# Screening crystals that contain zinc by basal-plane product of resistivity and mean free path

Our goal is a basal-plane product of resistivity and mean free path of 13.266 ×10⁻¹⁶ Ω m², within 0.300 ×10⁻¹⁶ Ω m², among 11 crystals that contain zinc. We run r2SCAN in the unnamed code on one candidate at a time. From earlier calculations we already know the volume per atom of every candidate. The values are collected here:

```
candidate          volume per atom (Å³)
ZnPd (P4/mmm)                     13.92
LaZnAl (P-6m2)                    23.99
ZnNiCu2 (P4/mmm)                  11.51
SrZnCuGe2 (I-4m2)                 19.17
Y3Mg2Zn (P-3m1)                   25.88
Zn2InN (R-3m)                     15.02
BaZn2Ni (R3m)                     22.49
Zn3Ni (P4/mmm)                    12.83
Zn2CdCu (P4/mmm)                  14.94
SrZn5 (P6/mmm)                    18.18
LaZnSi (P6_3/mmc)                 22.53
```

Within crystals that contain zinc, earlier results link the two properties. Crystals with a larger volume per atom mostly have a larger basal-plane product of resistivity and mean free path, and we pick the next candidate with this in mind.

The search begins with LaZnAl. Its basal-plane product of resistivity and mean free path is 20.102 ×10⁻¹⁶ Ω m². Since the result is too high, the next candidate should have a smaller volume per atom. We take Zn2CdCu (14.94 Å³) and get 10.435 ×10⁻¹⁶ Ω m². A linear estimate from the last two results points to a volume per atom of roughly 17.59 Å³. The closest candidate left is SrZn5, at 18.18 Å³, which gives 13.357 ×10⁻¹⁶ Ω m². This is the one we were looking for, found after three runs.